Which strain along [0001] under uniaxial stress brings the mean nearest-neighbour distance of CoSn (P6/mmm) to 2.5516 Å, within 0.0030 Å? Calculations with LDA, done in SIESTA 5.4.2, settle this. Runs are possible only at -3, -1.5, 0, +1.5 and +3 %.

Start at 0 %. The run gives 2.5683 Å. The value is too high. We know that stretching a crystal usually moves its atoms apart. So we move to −3 %. The result is 2.5348 Å. Drawing a straight line through the last two results points to about −1.5 %. The next run is at −1.5 %, the nearest possible. It gives 2.5513 Å. This is close enough. The search stops.